For Mg2Cd2Te3Se (Cm), we look for the strain along [001] under uniaxial stress that brings the transverse strain to 0.528 %, allowing a tolerance of 0.050 %. Each run is a calculation with r2SCAN in VASP. We should keep in mind that runs can only be made at the following settings: -1.6, -0.8, +0.8 and +1.6 %.

The first run, at -0.8 %, gives 0.265 %.

The value so far is too low. Since a crystal that is stretched in one direction usually shrinks across it, the next setting should lie on the side this indicates, and so we take -1.6 %, which gives 0.529 %.

The result is close enough to the target of 0.528 %, and no further runs are needed.

Between the runs, by interpolation, precisely 0.528 % corresponds to about -1.597 %.